Determination of the biaxial strain in the (0001) plane giving a set strain normal to the plane for Si7Ge (R3m)

The biaxial strain in the (0001) plane is sought at which the strain normal to the plane of Si7Ge (R3m) comes to −0.742 %, within 0.100 %. The strain normal to the plane is calculated with Tersoff in LAMMPS. Runs can be made only at -2, -1, +1 and +2 %.

Run 1 (+2 %): −0.983 %. The value is too low. Given that a crystal that is stretched in a plane usually gets thinner across it, the appropriate next setting is −1 %. The run with −1 % gives 0.539 %. Between −1 % and +2 % the result crosses the target. Run at +1 %: −0.506 %. The available settings do not reach −0.742 % within the tolerance. The bracketing neighbours are +1 % and +2 %, and the closer of the two is +1 %, with −0.506 %. Joining the two results by a straight line, the target corresponds to about +1.5 %.

Each run described above appears below, listed in the order it was made.

```
strain (%)  normal strain (%)
2                      −0.983
−1                      0.539
1                      −0.506
```